**The pressure of BeS (zinc blende) as a function of biaxial strain in the plane normal to [111]: work so far**

The question for BeS (zinc blende) is at which biaxial strain in the plane normal to [111] its pressure reaches -3.50 GPa, within 0.10 GPa. We answer it with LDA calculations in the unnamed code. The setup allows runs at -2.5, -2.08, -1.67, -1.25, -0.83, -0.42, +0.42, +0.83, +1.25, +1.67, +2.08 and +2.5 % only, and nothing in between.

Our first calculation was done at -2.5 %. It gives 4.47 GPa. Our current value was too high. Physics helps here: stretching a crystal lowers the pressure in it. That fixes the side of the next setting, -2.08 %, and the run there gave 3.66 GPa. Drawing a straight line through the last two results puts the target at roughly +1.63 %. The next run was therefore at +1.67 %, the nearest available setting, and gives -2.55 GPa. A linear estimate from the two most recent runs gives about +2.24 %. The nearest available setting is +2.08 %, which yields -3.13 GPa. Taking a straight line through the last two runs, we expect the target near +2.34 %. The run at +2.5 %, the nearest setting available, gives -3.70 GPa. The search ends without a match. The target, -3.50 GPa, falls between the results for the neighbouring settings +2.08 % and +2.5 %, and both lie outside the tolerance. We report +2.5 %, with -3.70 GPa, as the closest. A linear interpolation suggests the target would be reached at about +2.35 %.